# Computational search for a given band gap in crystals that contain aluminium

Among 13 crystals that contain aluminium, one with a band gap of 4.13 eV, within 0.20 eV, is sought. The band gap is calculated for one candidate at a time at the r2SCAN+rVV10 level with VASP. The crystal structures were not relaxed in these calculations but taken from a prior relaxation with PBEsol. The mean atomic mass of each candidate, known beforehand, is listed below.

```
candidate	structure	mean atomic mass (u)
Al3Ni5	Cmmm	46.8
MnAl2FeSn2	P-4m2	67.0
V4AlPd2Bi	Cm	81.6
AlNi2As	Pmc2_1	54.8
AlInP2	P3m1	50.9
Sc2AlGa3P5N	P31m	41.2
YAlB2N4	P3m1	24.2
Al5GaN6	P3m1	24.1
AlPtMo6	Pm-3	99.7
AlBN2	P3m1	16.5
ZrAlMo4N6	P-3m1	48.8
ScAlN2	R-3m	25.0
ScAl3N4	Cm	22.7
```

Earlier results for crystals that contain aluminium show that a higher mean atomic mass mostly goes with a smaller band gap, and this trend is used to guide the choice of candidates.

1. The search begins with Al3Ni5, for which a band gap of 0.00 eV is calculated.
2. A lower mean atomic mass is sought next because the value is too low, and ScAl3N4, with a mean atomic mass of 22.7 u, gives 4.22 eV.

This result is within the tolerance, so this crystal was identified as the one sought.